Which of 10 crystals of four elements has an effective hole mass of 1.51 mₑ, within 0.05 mₑ? To find out, we calculate the effective hole mass for one candidate after another with PBE in GPAW. The table below collects the band gap for every candidate, taken from earlier calculations.

| candidate | band gap (eV) |
|---|---|
| Zn2CdHgTe4 (P-42m) | 0.3 |
| ZrHfPb2O6 (Amm2) | 2.7 |
| Si2GeSn3N8 (C2) | 0.9 |
| ZnCd2Te2Se (I-4m2) | 0.6 |
| GaInTl2Se4 (I-42m) | 0.6 |
| BaSrCl2F2 (Imma) | 5.7 |
| NaScHf2O6 (I-42m) | 3.1 |
| Zn5CdSeS5 (P3m1) | 1.2 |
| HfTiPb2O6 (Imm2) | 2.4 |
| AlGa3AsP3 (R3m) | 1.3 |

Since earlier results for crystals of four elements show that those with a larger band gap mostly have a larger effective hole mass, we let the band gap guide which candidate comes next. The search begins with AlGa3AsP3, at 0.20 mₑ. Because the result is too low, we choose BaSrCl2F2 next, whose band gap of 5.7 eV is larger. Its value is 1.51 mₑ. This is the crystal we were looking for, so the search ends here, after two runs.